**AlGa6InN8 (Pm): matching a target in-plane stress by adjusting the biaxial strain in the (010) plane**

Our aim is an in-plane stress of 1.662 GPa for AlGa6InN8 (Pm), within 0.400 GPa. The setting to vary is the biaxial strain in the (010) plane, and each run is a PBEsol calculation in the unnamed plane-wave code. Runs can be done at -1, -0.5, +0.5 and +1 %, but not at any setting in between or beyond.

Our starting point is +1 %, which gives 3.613 GPa.
Physics helps here: more stretching needs more tensile stress. As the current value is too high, we move to −0.5 %. The result is −1.826 GPa.
From a straight line through the two latest results, the target should be reached at about +0.46 %. Running at +0.5 %, the nearest option, gives 1.816 GPa.
That meets the target of 1.662 GPa. The search is complete after three runs.